For Rb2SrPbBr6 (P2_1/c), the question is which strain along [100] under uniaxial stress gives a mean nearest-neighbour distance of 3.1207 Å within 0.0010 Å. Each run is a PBE calculation in VASP. Calculations are available only at -3.6, -2.4, -1.2 and 0 %.

First run: -1.2 %, giving 3.1323 Å. So far the value is too high. It is known that stretching a crystal usually moves its atoms apart. Accordingly -2.4 % is tried next and yields 3.1247 Å. Right direction, not far enough: the next run is at -3.6 %, giving 3.1179 Å. The target of 3.1207 Å lies between the results for -3.6 % and -2.4 %, which are neighbouring settings, but neither result is within the tolerance. The closest is -3.6 %, with 3.1179 Å. A straight line between the two results reaches the target at about -3.1 %.